# Searching crystals that contain selenium for a target minimum direct gap

The target is a minimum direct gap of 0.88 eV, within 0.05 eV, and the candidates are 10 crystals that contain selenium. Calculations with PBE in GPAW are run for one candidate after another. The crystal structures used here were relaxed beforehand with PBEsol. For all candidates, the mean atomic mass is available before the search begins. The values are as follows.

```
candidate            mean atomic mass (u)
Zn4SeS3 (Pm)                         54.6
Mg3Te2Se (P3m1)                      67.8
ScAlGa4In2Se12 (P1)                  76.4
Zn4TeSeS2 (Pmm2)                     66.5
Cd3Te2Se (I-4m2)                    111.9
BeCd3Se2S2 (P3m1)                    71.0
Li2AlInSe4 (I-4)                     58.9
Cu3PSe2S2 (C2)                       55.5
Zr3TeSe3S2 (R3)                      78.0
VCu3Se4 (P-43m)                      69.7
```

Previous results for crystals that contain selenium point to a common trend, in which candidates with a higher mean atomic mass mostly have a smaller minimum direct gap. This trend is used to pick the next candidate. The first candidate is Cd3Te2Se, with a calculated minimum direct gap of 0.59 eV. The result is below the target. The search therefore moves to a crystal with a lower mean atomic mass, Zr3TeSe3S2 (78.0 u), which gives 0.76 eV. To bring the value up, the next candidate should have a lower mean atomic mass. The choice is ScAlGa4In2Se12, at 76.4 u, which gives 0.89 eV. This value matches 0.88 eV within the tolerance, so this crystal is the one that was looked for.